Using PBEsol in VASP 6.6.1, we went through 8 crystals that contain silicon one candidate at a time, looking for one with a density of 7.808 g/cm³, within 0.300 g/cm³. The mean atomic mass is already known for every candidate and is listed below.

```
candidate    structure  mean atomic mass (u)
ZrMo3Si4          Pmm2                    61
Si3Ge2PbC2        Pmm2                    58
HfSiGeSnS8          P2                    55
Si3GeSn2Sb8         Pm                    98
WSiGe           Pmc2_1                    95
Si14GeSn            Cm                    37
CaAl2Si2         P-3m1                    30
Ir4Si3Ge        Pmc2_1                   116
```

We are guided by earlier results for crystals that contain silicon, in which a higher mean atomic mass mostly came with a higher density.

For HfSiGeSnS8, the first candidate, we obtain 4.642 g/cm³. Since the value is too low, the next candidate should have a higher mean atomic mass. We chose WSiGe, with 95 u, and found 10.643 g/cm³. The value lies above the target, so we move to ZrMo3Si4, whose lower mean atomic mass of 61 u should help. It gives 6.688 g/cm³. At this point the search ends without a match. Going by the results so far and the rule that guided the search, the crystal we are looking for should have a mean atomic mass between 61 u and 95 u, yet none of the untried candidates falls in that range. The closest we came was ZrMo3Si4, with 6.688 g/cm³.